Target: a mean nearest-neighbour distance of 2.0844 Å for Hf2V2CN3 (C2/m), within 0.0010 Å. To get there, the biaxial strain in the (100) plane is changed and each run is calculated in the unnamed plane-wave code with r2SCAN. Runs can be done only at 0, +1, +2 and +3 %.

At +2 % the result is 2.0922 Å. Stretching a crystal usually moves its atoms apart. With the value too high, that points to 0 % as the next setting. Result: 2.0769 Å.

On a linear estimate the target lies at about +1.0 %. The closest setting that can be run is +1 %: 2.0847 Å. That is within the tolerance of the target, so the search stops here.